Here the candidates are 11 elemental crystals, and the target is a bulk modulus of 442 GPa within 20 GPa. We compute it with AM05 in VASP for one crystal at a time. The mean nearest-neighbour distance of every candidate is already known from previous calculations. The values are collected here:

```
candidate      mean nearest-neighbour distance (Å)
Rb (bcc)                                      4.91
Rh (fcc)                                      2.67
Li (bcc)                                      2.98
As (Pm-3m)                                    2.69
Ca (fcc)                                      3.88
C (diamond)                                   1.54
K (fcc)                                       4.72
Ir (fcc)                                      2.70
Bi (Pm-3m)                                    3.23
Ge (P4_32_12)                                 2.49
Se (Pm-3m)                                    2.79
```

In earlier work on elemental crystals, crystals with a larger mean nearest-neighbour distance mostly had a lower bulk modulus. We rely on this trend, within elemental crystals, to pick the next candidate.

Our first candidate, Li, gives 13 GPa. As the value falls short of the target, the next candidate is chosen with a smaller mean nearest-neighbour distance. This is C (1.54 Å), which yields 452 GPa. So this is the crystal we were looking for.